Using UPET with PET-MAD-S 1.6, 15 crystals of space group P4/nmm are screened one at a time for an elastic constant C11 of 293.75 GPa, within 10.00 GPa. Below are the candidates with their volume per atom, obtained in earlier calculations.

\begin{tabular}{lr}
\hline
candidate & volume per atom (Å³) \\
\hline
CaMgBiF & 22.335 \\
BaCuTe2 & 30.806 \\
WMoO6 & 14.084 \\
PdIrGe & 15.712 \\
HfTiN2 & 10.747 \\
SrAgSeBr & 26.203 \\
NaAgSe & 21.929 \\
VPdGe & 14.742 \\
CaIF & 24.153 \\
TaPdGe & 16.700 \\
YInN2 & 13.694 \\
LiBe2Ge2 & 14.437 \\
ZrAuPb2 & 23.667 \\
TiNbN2 & 10.183 \\
NbPdGe & 16.649 \\
\hline
\end{tabular}

For crystals of space group P4/nmm, earlier results link a larger volume per atom to a lower elastic constant C11 in most cases. The choice of candidates follows that trend.

SrAgSeBr was calculated first and gives 62.13 GPa.

Next, VPdGe, picked for its smaller volume per atom of 14.742 Å³ because the last value was too low. It returns 194.10 GPa.

With the result too low, the search moves to TiNbN2, whose volume per atom is 10.183 Å³, a smaller value. It yields 435.04 GPa.

Drawing a straight line through the last two points places the target near a volume per atom of 12.856 Å³. YInN2 (13.694 Å³) is nearest among those left and gives 287.26 GPa.

The crystal meets the requirement, so no further candidates are checked. Total: four runs.